The question is at which share of C replaced by B the lattice parameter a of TiNbC2 (R-3m) reaches 3.117 Å, within 0.001 Å. I answered it with PBEsol calculations in Quantum ESPRESSO. The only settings I can do runs at are 0, 7.14, 12.5 and 25 %.

At 0 % the first calculation gives 3.095 Å. A run at one limit of the range gave a value that is too low. The search can only move inward from there. Next comes 12.5 %, with a result of 3.108 Å. A linear estimate from the last two runs gives roughly 21.2 %, so the next run was at 25 %, the closest I can do, with 3.116 Å. That is within the tolerance, so I stopped there.